# Finding the share of Ge replaced by Si that gives GePbCl6 (P312) a set band gap

For GePbCl6 (P312), the share of Ge replaced by Si that gives a band gap of 3.23 eV, within 0.04 eV, is sought with HSE06@PBE calculations in GPAW. All crystal structures had first been relaxed with PBE+D3(BJ). The search is limited to runs at 0, 33.3, 66.7 and 100 %.

A first calculation at 100 % yields 4.51 eV.

The first run used the extreme setting and gave a value that is too high, so only settings on one side remain. The next is 66.7 %, which gives 3.22 eV.

That is close enough to 3.23 eV, within tolerance, so no further run is made.

Interpolating between runs puts exactly 3.23 eV at about 67.0 %.